Runs with PBE in SIESTA search for the biaxial strain in the (0001) plane that brings the volume per atom of Ti (hcp) to 17.570 Å³, within 0.020 Å³. At 0, +0.5, +1 and +1.5 % a run is possible, and at no other setting.

At 0 %, the first result is 17.464 Å³. The value so far is too low. Since stretching a crystal usually gives it more volume, the next setting is +1 %. It gives 17.679 Å³.

From the last two runs, a linear estimate gives roughly +0.49 %. +0.5 % is the nearest setting on offer, and it yields 17.571 Å³. This lies within the tolerance. Done in three runs.